# Electron affinity across films that contain chlorine: a screening study

Which of the 10 films that contain chlorine reaches an electron affinity of 2.388 eV, within 0.090 eV? To answer this, PBE0@PBE calculations in GPAW are run for one candidate at a time. Relaxation of the crystal structures had been done beforehand with PBE. Each candidate's band gap, known from earlier calculations, appears in the following table.

```
candidate	crystal structure	film	band gap (eV)
Sr2ClF3(11-20)	R3m	4.2 Å	7.252
Cs2PbCl6(111)	Fm-3m	6.3 Å	3.527
Sr3Hg2PbCl12(11-20)	–	8 Å, Hg at the surface	4.266
TlCl(001)	rock salt	9.8 Å	4.510
NaHClF(11-20)	R3m	8.1 Å	7.053
Rb2K3Cl5(110)	–	11 Å, Rb at the surface	6.227
Tl3ICl2(11-20)	P-6m2	9.2 Å	4.053
CsKSnCl6(110)	F-43m	3.7 Å	5.124
SrCa2Cl2F4(110)	–	10 Å, Cl at the surface	7.577
Sr3Ge2PbCl12(11-20)	–	8 Å, Ge at the surface	5.303
```

For films that contain chlorine, earlier results point to a link: a larger band gap usually comes with a smaller electron affinity. The search uses this as a guide.

First in line is CsKSnCl6(110), whose electron affinity is 3.391 eV.

With the result too high, NaHClF(11-20) is chosen for its larger band gap of 7.053 eV. It yields 1.660 eV.

Drawing a straight line through the two latest results gives a band gap of about 6.242 eV. Among the remaining crystals, Rb2K3Cl5(110) (6.227 eV) is nearest, with a result of 0.739 eV.

This does not follow the rule of thumb: Rb2K3Cl5(110) lies further from the target than before, so more than the band gap is involved. The search continues. With the result too low, Sr3Ge2PbCl12(11-20) is chosen for its smaller band gap of 5.303 eV. It yields 2.411 eV.

This crystal is the one the search was looking for, found after four runs.